**Search among crystals that contain cadmium for a target formation energy**

We require a crystal, from 11 crystals that contain cadmium, whose formation energy is -0.3261 eV/atom (tolerance 0.0200 eV/atom). Each candidate is calculated in turn with VASP at the PBE level.

Earlier calculations give the following values of mean nearest-neighbour distance for the candidates.

| candidate | structure | mean nearest-neighbour distance (Å) |
|---|---|---|
| CdS | zinc blende | 2.569 |
| Cd4TeSeS2 | P3m1 | 2.633 |
| Cd2PbSeS2 | P3m1 | 2.649 |
| CdBi2O6 | Pmn2_1 | 2.151 |
| ZnCd2Ag4Pd | R-3m | 2.806 |
| CdHg3Te2Se2 | Cmm2 | 2.756 |
| Cd4Te3Se | R-3m | 2.997 |
| Zn3CdTe2SeS | Pmm2 | 2.520 |
| Cd3HgS4 | P3m1 | 2.574 |
| CdPb2Se3 | Immm | 2.943 |
| Mg3Cd4Se5S2 | R3m | 2.586 |

For crystals that contain cadmium, previous results indicate that the formation energy is mostly higher where the mean nearest-neighbour distance is larger. The choice of the next candidate follows this trend.

The first calculation, for CdPb2Se3, yields -0.5274 eV/atom.

This is below the target, so a crystal with a larger mean nearest-neighbour distance was chosen next: Cd4Te3Se, whose mean nearest-neighbour distance is 2.997 Å. It gives -0.3163 eV/atom.

That identifies the crystal sought. The search is complete after two runs.